This part of the report searches for the biaxial strain in the (100) plane that gives InCu3Ag2Sn2 (Pm) a strain normal to the plane of −1.879 %, within 0.200 %, based on calculations with PBE in VASP. Only the settings -2, -1, +1 and +2 % were available for the runs.

The search begins at +1 %, where the result is −1.015 %. Physics gives a clear hint here: a crystal that is stretched in a plane usually gets thinner across it. With the value too high, the next setting to try was +2 %, and it produced −1.994 %. Since this result lies within the tolerance, the search was complete after two runs.